A screen of crystals that contain magnesium for a chosen volume per atom

Among 12 crystals that contain magnesium, the workflow searches for one with a volume per atom of 14.7 Å³ within 0.6 Å³. The volume per atom is obtained from revPBE calculations in GPAW 26.7.0, one candidate at a time.

The mean atomic mass of each candidate is already known and is listed below.

\begin{tabular}{lrr}
\hline
candidate & structure & mean atomic mass (u) \\
\hline
MgBe2P2 & P-3m1 & 20.9 \\
MgF2 & fluorite & 20.8 \\
MgZnO2 & R3m & 30.4 \\
MgPbSeS & R3m & 85.6 \\
MgZrO3 & cubic perovskite & 32.7 \\
MgO & rock salt & 20.2 \\
MgSe & rock salt & 51.6 \\
MgPb2SeS2 & Immm & 97.0 \\
MgSnSe2 & P4/mmm & 75.2 \\
MgNi3Si & Pm-3m & 45.7 \\
Mg4SiGe & P4/mmm & 33.0 \\
MgTl2C2 & P-3m1 & 91.4 \\
\hline
\end{tabular}

Among crystals that contain magnesium, a higher mean atomic mass has mostly gone with a larger volume per atom in earlier results. This trend guides the choice of candidates.

The first calculation is for Mg4SiGe. Its volume per atom comes out as 22.2 Å³.

The result is above the target. The search therefore moves to a crystal with a lower mean atomic mass, MgO (20.2 u), which gives 9.9 Å³.

The last two results, joined by a straight line, meet the target at a mean atomic mass of about 25.2 u. Of the remaining crystals, MgBe2P2 (20.9 u) is closest. It gives 14.6 Å³.

With this result inside the tolerance, the crystal is identified, and the workflow stops after three runs.